At which pressure does the lattice parameter a of ReO3 (ReO3 type) come to 3.72 Å, within 0.01 Å? Calculations with PBEsol in GPAW are used to answer this. Calculations are available only at the following settings: 0, 5, 10, 15 and 20 GPa.

The first run, at 0 GPa, gives 3.74 Å.

As the result to date is too high, and because pressure usually shortens the lattice parameters, the search moves to 5 GPa. This gives 3.72 Å.

The result agrees with the target of 3.72 Å within the tolerance, so the search stops here.